One candidate at a time, LDA calculations in VASP give the electron affinity of 10 films with (110) faces that contain selenium until one reaches 4.26 eV, within 0.04 eV.

The band gap of every candidate is known from earlier calculations and listed below.

| candidate | crystal structure | film | band gap (eV) |
|---|---|---|---|
| K2Se3(110) | Cmc2_1 | 17.9 Å | 0.783 |
| GaCuSe2(110) | I-42d | 7.8 Å | 1.133 |
| BeSe(110) | zinc blende | 7.2 Å | 2.409 |
| PbSe(110) | rock salt | 17.4 Å | 0.541 |
| Cd2SeS(110) | P4/mmm | 5.5 Å | 0.556 |
| ZnSe(110) | zinc blende | 11.8 Å | 1.698 |
| SnPbSe2(110) | – | 9 Å, Sn at the surface | 0.752 |
| Sb4Te5Se(110) | C2/m | 7.1 Å | 0.377 |
| Pb5SeS4(110) | I4/mmm | 8.8 Å | 0.684 |
| SnSeS(110) | I4_1md | 5.3 Å | 0.612 |

For films with (110) faces that contain selenium, a larger band gap has mostly come with a smaller electron affinity in earlier results, and the choice uses this.

GaCuSe2(110) comes first, with an electron affinity of 4.20 eV.

Too low. A crystal with a smaller band gap comes next: K2Se3(110), at 0.783 eV. It gives 3.66 eV.

Against the tendency, K2Se3(110) landed further from the target. Clearly band gap alone does not decide. To bring the value up, the next candidate has a smaller band gap: Sb4Te5Se(110) (0.377 eV). It returns 4.49 eV.

The last two points suggest, on a straight line, a band gap of about 0.490 eV. With 0.541 eV, PbSe(110) is the closest remaining choice, giving 4.25 eV.

This is the crystal that was looked for.